# Screening crystals of the NiAs type by lattice parameter a

Among 13 crystals of the NiAs type, the aim was to find one whose lattice parameter a is 3.80 Å, give or take 0.05 Å. Each candidate was calculated in turn with PBE, using GPAW 26.7.0.

We already have the mean atomic mass for all of them, as listed here.

| candidate | mean atomic mass (u) |
|---|---|
| ZrGe | 81.93 |
| CdTe | 120.00 |
| CdSe | 95.69 |
| TaP | 105.96 |
| GaAs | 72.32 |
| CoAs | 66.93 |
| LuTe | 151.28 |
| FeGe | 64.24 |
| YTe | 108.25 |
| GaSb | 95.74 |
| CuSn | 91.13 |
| AlCo | 42.96 |
| GaBi | 139.35 |

Within crystals of the NiAs type, earlier results point to a larger lattice parameter a for those with a higher mean atomic mass in most cases, so I used that as a guide.

I started with CuSn, which came out at 4.19 Å.

Being above the target, this pointed towards a lower mean atomic mass, so I took CoAs next, with a mean atomic mass of 66.93 u, and got 3.57 Å.

Going by a straight line through the last two results, the target should lie at a mean atomic mass near 75.91 u. I chose GaAs (72.32 u), the closest of those not yet tried, and got 3.76 Å.

So this is the crystal in question, and the search ended after three runs.